Which of 9 crystals with the fluorite structure has a maximum zone-centre phonon frequency without LO shift of 1201 cm⁻¹, within 6 cm⁻¹? We calculate the maximum zone-centre phonon frequency without LO shift one candidate at a time with AM05 in VASP 6.6.1. Values of the mean nearest-neighbour distance from earlier calculations are available for all candidates and appear in the table that follows.

| candidate | mean nearest-neighbour distance (Å) |
|---|---|
| RuSi2 | 2.435 |
| TiSi2 | 2.539 |
| SrF2 | 2.513 |
| NiSi2 | 2.328 |
| CaCl2 | 2.892 |
| LuH2 | 2.151 |
| CoSi2 | 2.296 |
| CaF2 | 2.358 |
| LuBr2 | 2.950 |

The choice of candidates was guided by earlier results for crystals with the fluorite structure, in which a larger mean nearest-neighbour distance mostly came with a lower maximum zone-centre phonon frequency without LO shift. The search starts with TiSi2, for which the maximum zone-centre phonon frequency without LO shift is 315 cm⁻¹. Since the result lies below the target, we turn to a crystal with a smaller mean nearest-neighbour distance, namely LuH2 (2.151 Å), which yields 1201 cm⁻¹. This crystal therefore meets the target of 1201 cm⁻¹, which completes the search after two runs.